Which of 12 films that contain molybdenum has a surface energy of 3.22 J/m², within 0.06 J/m²? We calculate the surface energy one candidate at a time with PBEsol in VASP 6.6.1.

For each candidate, the mean nearest-neighbour distance is known from earlier calculations:

| candidate | crystal structure | film | mean nearest-neighbour distance (Å) |
|---|---|---|---|
| WMoSi2Ge2(110) | C2/m | 12.0 Å | 2.58 |
| VMo3(010) | Cmmm | 6.6 Å | 2.61 |
| MoPbO4(001) | I4_1/a | 12.0 Å | 1.90 |
| MoN(11-20) | P6_3/mmc | 4.2 Å | 2.06 |
| W2MoSi6(110) | Fmmm | 5.9 Å | 2.42 |
| MoP2(010) | Cmc2_1 | 5.6 Å | 2.28 |
| Ti3MoN2(010) | Imm2 | 8.3 Å | 2.01 |
| TaWMo(010) | Fmm2 | 6.8 Å | 2.71 |
| AlMoSi(0001) | P3_212 | 6.6 Å | 2.57 |
| Nb3Mo4(110) | C2/m | 13.1 Å | 2.64 |
| Ta2Nb2Mo2C3(001) | C2/m | 20.9 Å | 2.13 |
| MoGe2(100) | Pnma | 9.5 Å | 2.57 |

In films that contain molybdenum, a higher surface energy mostly goes with a larger mean nearest-neighbour distance, according to earlier results. This guides the search.

First candidate: Ti3MoN2(010), with 2.11 J/m². Since the result is too low, the next candidate has a larger mean nearest-neighbour distance: W2MoSi6(110), at 2.42 Å, giving 2.76 J/m². Fitting a straight line to the last two results points to about 2.71 Å in mean nearest-neighbour distance. Among those left, TaWMo(010) is nearest with 2.71 Å. Its result is 3.20 J/m². The result meets the target of 3.22 J/m², so this is our crystal.